# Pressure as a means of setting the lattice parameter a of V2Cu3Ir3 (P-4m2)

The aim is to find the pressure at which V2Cu3Ir3 (P-4m2) has a lattice parameter a of 3.6109 Å, to within 0.0040 Å. Calculations were carried out with PBEsol in VASP. Runs can be carried out at 0, 5, 10, 15 and 20 GPa and at no other settings.

At 0 GPa, the initial calculation yields 3.6811 Å.

The result up to this point is too high. Given that pressure usually shortens the lattice parameters, the setting 5 GPa is taken next, and it gives 3.6555 Å.

Fitting a straight line to the two most recent points suggests about 13.7 GPa. The closest setting that can be used is 15 GPa, where the result is 3.6095 Å.

The tolerance is satisfied with this run, which concludes the search after three runs.